Value of strain along [100] under uniaxial stress giving a required volume per atom for Ti3IrSi4 (Pm)

For Ti3IrSi4 (Pm), the strain along [100] under uniaxial stress is varied until the volume per atom is 14.224 Å³ within 0.006 Å³. All runs use r2SCAN in the unnamed code. Runs are possible only at the following settings: -2.25, -1.5, -0.75 and 0 %.

At 0 % the result is 14.336 Å³.

So far the result is too high, and because stretching a crystal usually gives it more volume, the search moves to -1.5 %: 14.258 Å³.

A straight line through the last two runs reaches the target at about -2.15 %. The nearest available setting, -2.25 %, gives 14.223 Å³.

That is close enough to the target, so the search stops here.